### Li2SiO3 (Cmc2_1): adjusting biaxial strain in the (001) plane to reach a set minimum direct gap

To find the biaxial strain in the (001) plane at which the minimum direct gap of Li2SiO3 (Cmc2_1) comes to 8.350 eV within 0.008 eV, we ran PBE0@PBE calculations in GPAW 26.7.0. Before these calculations, all structures had already been relaxed with r2SCAN. Runs were only possible at -3.6, -2.4, -1.2 and 0 %.

The first run, at 0 %, gave 8.304 eV.

After the first run at the end of the range gave too low a value, the only settings left were on one side of it. We ran -1.2 % next. The result was 8.355 eV.

This was within the tolerance, so the search ended after two runs.